Calculations with PBE in SIESTA 5.4.2 are used to identify which of 10 crystals that contain palladium has a net spin moment per atom of 1.9 μB, to within 0.1 μB. They are done one candidate at a time. The density of states near the Fermi level of each candidate is known from earlier calculations and is listed in the following table.

| candidate | structure | DOS within 0.2 eV of the Fermi level (states/eV per atom) |
|---|---|---|
| Fe3Co2Pd | P-3m1 | 1.06 |
| NiPd | CsCl type | 1.49 |
| Fe2CoNi4Pd | C2/m | 0.75 |
| Mn2Pd | P-3m1 | 0.71 |
| Fe3Pd2Pt | P4/mmm | 0.67 |
| NiPd | P-3m1 | 1.98 |
| MnFe3CoPd3 | P-4m2 | 0.60 |
| FeAuPd6 | P4/mmm | 0.95 |
| Ni6Pd | R-3 | 1.72 |
| Ni2Pd | P-3m1 | 1.71 |

The choice is guided by earlier results for crystals that contain palladium, which show that those with a higher density of states near the Fermi level mostly have a smaller net spin moment per atom. The search opens with FeAuPd6. Its net spin moment per atom is 0.6 μB. The value is below the target, which points to a lower density of states near the Fermi level. Accordingly, MnFe3CoPd3 (density of states near the Fermi level 0.60 states/eV per atom) is calculated and gives 1.9 μB. The result falls within the tolerance, and the search among the crystals stops here after two runs.